We want the strain along [1-100] under uniaxial stress that brings the minimum direct gap of Se (P3_221) to 0.332 eV, with a tolerance of 0.007 eV. To find it, we run calculations with LDA in GPAW at several settings. The structures used here were relaxed beforehand with PBE+D3(BJ). Only the settings -4.5, -3, -1.5 and 0 % are open to us, so we work with these.

As a starting point we take 0 %, which gives 0.396 eV. We began at one end of the range and got a value above the target. The search can only continue in one direction now. Trying −1.5 % gives 0.331 eV.

We are within the tolerance now, and the search stops. To hit 0.332 eV exactly, interpolation between the runs suggests a setting of about −1.48 %.